This search went through 12 crystals that contain aluminium to find one with a minimum optical phonon frequency of 145.89 cm⁻¹, within 7.00 cm⁻¹, with the minimum optical phonon frequency obtained for each candidate in turn from LDA calculations in VASP 6.6.1.

Earlier calculations had given the bulk modulus for every candidate. The values were as follows.

```
candidate,structure,bulk modulus (GPa)
Al2In3AsP4,R3m,74.7
Al2Ga2PN3,Pmm2,162.6
Sc2AlN3,P-3m1,239.4
LiAlAu2,Heusler,124.2
AlIn4As2P3,R3m,69.0
LiAlCu2,Heusler,106.6
TiAlNi2,Heusler,194.4
ZnAl2Se2S2,Cmm2,56.4
AlRu3,Fm-3m,281.5
Sc2AlGaO6,P-6m2,216.2
Al4PN3,P-43m,162.3
La2YAlO6,R-3,168.9
```

For crystals that contain aluminium, earlier results had shown that the bulk modulus and the minimum optical phonon frequency mostly rose together, with a higher bulk modulus giving a higher minimum optical phonon frequency. We relied on this when choosing. First, AlIn4As2P3 was calculated, giving a minimum optical phonon frequency of 34.59 cm⁻¹. With the result too low, we chose TiAlNi2, whose bulk modulus of 194.4 GPa was higher. Its calculation gave 119.10 cm⁻¹. A linear estimate based on the last two results gave a bulk modulus of about 234.2 GPa. Sc2AlN3, with 239.4 GPa, came nearest of the candidates left and gave 191.62 cm⁻¹. A straight line through the last two results put the target at a bulk modulus of about 211.0 GPa. Of the candidates left, Sc2AlGaO6 came nearest, at 216.2 GPa, and it gave 128.18 cm⁻¹. The search ended without a match. From the results so far and the rule that guided the search, the wanted crystal was expected to have a bulk modulus between 216.2 GPa and 239.4 GPa, but none of the untried candidates fell in that range. The closest result was that of Sc2AlGaO6, at 128.18 cm⁻¹.